## The strain along [001] under uniaxial stress at which SrHfZn2 (P4/mmm) has the wanted mean nearest-neighbour distance

Which strain along [001] under uniaxial stress puts the mean nearest-neighbour distance of SrHfZn2 (P4/mmm) at 3.0074 Å, within 0.0010 Å? Calculations with SevenNet-0 in SevenNet 0.13.0 settle it. Runs are only available at -2, -1, 0, +1 and +2 %.

The first run, at -2 %, gives 2.9949 Å.
Stretching a crystal usually moves its atoms apart. With the current value too low, that points to -1 %, and the run there gives 3.0049 Å.
Correct direction, too small a step. Next run at +1 %: 3.0108 Å.
Drawing a straight line through the last two results gives about -0.2 %. At 0 %, the closest setting, the result is 3.0076 Å.
Close enough to 3.0074 Å, so that ends the search after four runs.